Candidates: 11 crystals that contain phosphorus. Target Young's modulus: 71.5 GPa, within 8.0 GPa. Method: PET-OMAD-S in UPET, one candidate at a time. The formation energy of every candidate is known from earlier calculations. It is listed below.

<table>
<tr><th>candidate</th><th>formation energy (eV/atom)</th></tr>
<tr><td>Al5GaAs5P (Pm)</td><td>-0.43</td></tr>
<tr><td>TiCdP2 (R3m)</td><td>-0.23</td></tr>
<tr><td>Al4PN3 (Pm-3m)</td><td>-0.58</td></tr>
<tr><td>AlIn4SbAs3P (P1)</td><td>-0.21</td></tr>
<tr><td>NbWAsP3 (Cm)</td><td>-0.56</td></tr>
<tr><td>Al4SbAsP2 (P-42m)</td><td>-0.38</td></tr>
<tr><td>Ga2In2Sb3P (Cmm2)</td><td>-0.10</td></tr>
<tr><td>Al8In2Sb5P5 (Cm)</td><td>-0.25</td></tr>
<tr><td>Al4SbAsP2 (I-42m)</td><td>-0.39</td></tr>
<tr><td>Cd3AsP (Pmm2)</td><td>0.04</td></tr>
<tr><td>Nb2SbPS2 (Cm)</td><td>-0.78</td></tr>
</table>

Earlier results cover crystals that contain phosphorus. In these, the Young's modulus is mostly lower where the formation energy is higher. The search uses this as a guide. Candidate one is TiCdP2. Result: 39.9 GPa. The result is too low. Next is Al8In2Sb5P5, with a lower formation energy (-0.25 eV/atom). It gives 76.0 GPa. This is the crystal that was looked for. The search took two runs.